This search looks for the biaxial strain in the (001) plane that brings the volume per atom of WMoTe3S (Pmc2_1) to 24.48 Å³, to within 0.05 Å³, using rev-vdW-DF2 in VASP. Because runs can only be performed at 0, +1, +2 and +3 %, the question comes down to choosing among these settings.

The search begins at 0 %, where the result is 23.79 Å³.

It is known that stretching a crystal usually gives it more volume. Since the value found so far is too low, the search shifts accordingly to +2 %, where the result is 24.49 Å³.

That is within the tolerance, so the search ends there, after two runs.

An interpolation between the runs puts the point of exactly 24.48 Å³ at roughly +1.97 %.